### Volume per atom of AlInSe3 (C2/m) as a function of strain along [100] under uniaxial stress

Calculations with SevenNet-0 in SevenNet 0.13.0 are used to find the strain along [100] under uniaxial stress that gives AlInSe3 (C2/m) a volume per atom of 25.23 Å³, with a tolerance of 0.01 Å³. Runs are available at 0, +1.5, +3 and +4.5 % and at no intermediate or further settings.

The first run, at 0 %, gives 25.03 Å³. Because stretching a crystal usually gives it more volume, a value that is too low indicates which side to search. The next setting was +3 %, and the result was 25.15 Å³. A linear estimate based on the last two runs gives +5.0 %. This is rounded to the nearest available setting, +4.5 %, which gives 25.23 Å³. This meets the target within the tolerance. The search stops here, with three runs made in total.